Screening crystals of space group R-3m for a target elastic constant C13

We are given 15 crystals of space group R-3m and wish to find one whose elastic constant C13 lies within 4.0 GPa of 102.1 GPa. The elastic constant C13 is computed for a single candidate at a time, with PBEsol in Quantum ESPRESSO.

We begin with the mean nearest-neighbour distance of each candidate, known from previous calculations and set out below.

| candidate | mean nearest-neighbour distance (Å) |
|---|---|
| Ba2CaB2O6 | 1.726 |
| CaAs2C | 2.079 |
| Mg2TeSe | 2.810 |
| BaCdF4 | 2.388 |
| SrSi2 | 2.696 |
| SrHgO2 | 2.096 |
| InTlS2 | 2.767 |
| HfZnN2 | 2.207 |
| SrHfN2 | 2.337 |
| RbYS2 | 2.877 |
| Ti2CO | 2.110 |
| KYO2 | 2.409 |
| K4SeS | 3.189 |
| GaInCu2O4 | 1.896 |
| Al2PN | 2.220 |

Previous results for crystals of space group R-3m suggest that a larger mean nearest-neighbour distance generally accompanies a lower elastic constant C13. The choice of candidate is guided by this.

Starting with Mg2TeSe, the calculation gives 33.0 GPa.

Since the value is too low, we choose Ti2CO, with a smaller mean nearest-neighbour distance of 2.110 Å, and obtain 147.0 GPa.

A linear estimate from the last two results points to a mean nearest-neighbour distance of roughly 2.386 Å. Among those not yet tried, BaCdF4 lies nearest with 2.388 Å, and we obtain 66.5 GPa.

Drawing a straight line through the two most recent results, we expect the target near a mean nearest-neighbour distance of 2.265 Å. The closest remaining candidate is Al2PN, at 2.220 Å, which yields 104.5 GPa.

This is the crystal we were looking for, so the search ends here.